At what pressure does the lattice parameter a of CdCuSn2O4 (P4mm) reach 3.8702 Å, to within 0.0020 Å? This is answered with a series of rev-vdW-DF2 calculations in VASP. Runs are possible at 0, 1, 2 and 3 GPa and at no other setting.

We start at 0 GPa, which gives 3.8950 Å. At this point the result is too high. It is known that pressure usually shortens the lattice parameters, so the search moves to 2 GPa, obtaining 3.8693 Å. With this value inside the tolerance, the workflow finishes.